**Finding the pressure at which AlH3 (R-3c) reaches a target effective hole mass**

The effective hole mass of AlH3 (R-3c) depends on the pressure. Runs with PBEsol in VASP 6.6.1 are used to find where it comes to 0.600 mₑ, within 0.020 mₑ. Runs can only be done at 0, 5, 10, 15 and 20 GPa. Nothing in between is available.

We start at 0 GPa and obtain 0.989 mₑ. With the first run at an extreme setting giving too high a value, there was only one way to go, and 10 GPa was run next, giving 0.712 mₑ. Joining the last two results by a straight line gives about 14.0 GPa for the target. At 15 GPa, the nearest setting, the result is 0.636 mₑ. Not far enough yet, so the search moves on to 20 GPa, which gives 0.591 mₑ. The target of 0.600 mₑ is met within the tolerance, and the search finishes after four runs.